Biaxial strain in the (001) plane and the density of Si3GeSn2 (Imm2)

Task: find the biaxial strain in the (001) plane at which Si3GeSn2 (Imm2) has a density of 4.27 g/cm³ (tolerance 0.01 g/cm³). Method: r2SCAN, in VASP. The admissible settings are -2, -1, 0, +1 and +2 %, and no others.

The first run is at 0 % and gives 4.37 g/cm³. Result so far: too high. Known relation: stretching a crystal usually lowers its density. Next setting accordingly: +2 %. Value: 4.27 g/cm³. This is within the tolerance, and the search ends.